The aim is to identify, among 11 crystals that contain tin, one whose minimum direct gap equals 1.987 eV within 0.080 eV. Each candidate is calculated separately in GPAW using PBE. The following table lists the formation energy of the candidates, taken from previous calculations.

| candidate | structure | formation energy (eV/atom) |
|---|---|---|
| PtSnSe | P2_13 | -0.558 |
| Ge2SnS3 | Cm | -0.300 |
| SiSn3C4 | P-43m | 0.559 |
| K2SnCl6 | P4/mnc | -1.514 |
| HfSnO4 | P-42_1m | -2.513 |
| NaScSn2O6 | C2/m | -2.007 |
| ZrSnO4 | Pc | -2.507 |
| NaLaSn2O6 | C2/m | -2.007 |
| Ge3Sn3N8 | C2 | 0.235 |
| SnCO4 | Cc | -1.194 |
| Ba2Sn3PbO9 | P4/mmm | -1.888 |

Previous results for crystals that contain tin suggest that the minimum direct gap is mostly smaller when the formation energy is higher, and the candidates are chosen accordingly.

Ge3Sn3N8 is taken as the starting candidate, and its minimum direct gap is found to be 0.505 eV. This lies below the target. With its lower formation energy of -1.888 eV/atom, Ba2Sn3PbO9 is calculated next and gives 1.298 eV. With the value too low, HfSnO4 is chosen next for its lower formation energy of -2.513 eV/atom. The calculation returns 2.442 eV. A straight line through the last two results puts the target at a formation energy of about -2.264 eV/atom. Among the remaining candidates, ZrSnO4 comes nearest, with -2.507 eV/atom, and it gives 2.923 eV. For ZrSnO4 the value moved in the wrong direction. This indicates that the formation energy does not fully determine the result, and the search goes on. With the value too high, NaScSn2O6 is chosen next for its higher formation energy of -2.007 eV/atom. The calculation returns 2.026 eV. This is close enough to the target of 1.987 eV, and the search concludes with this crystal after five runs.